For WMoTe3Se (P3m1), which share of Te replaced by S gives a formation energy of −0.4130 eV/atom, within 0.0300 eV/atom? I find out by running rev-vdW-DF2 calculations in VASP. You can choose among 0, 33.3, 66.7 and 100 %, since these are the settings at which runs can be done.

My first run, at 66.7 %, gives −0.6643 eV/atom.
Since the result is too low and one run shows no direction, I add a run at 100 %. It gives −0.8922 eV/atom.
A straight line through the last two runs reaches the target at about 30 %. The nearest setting available is 33.3 %, and it gives −0.4327 eV/atom.
That is close enough to −0.4130 eV/atom, and the search ends.